### Finding the pressure at which ZnS (wurtzite) reaches a target lattice parameter c

Target: a lattice parameter c of 6.15 Å for ZnS (wurtzite), within 0.01 Å. Setting to vary: pressure. Each value is calculated with PET-OMAD-S in UPET 0.3.1. Only 0, 2.5, 5 and 7.5 GPa can be used as settings.

First run: 7.5 GPa. Result: 6.05 Å.

So far the value is too low. Physics helps here: pressure usually shortens the lattice parameters. The next run therefore uses 2.5 GPa and gives 6.15 Å. The result lies within the tolerance, so the search is over.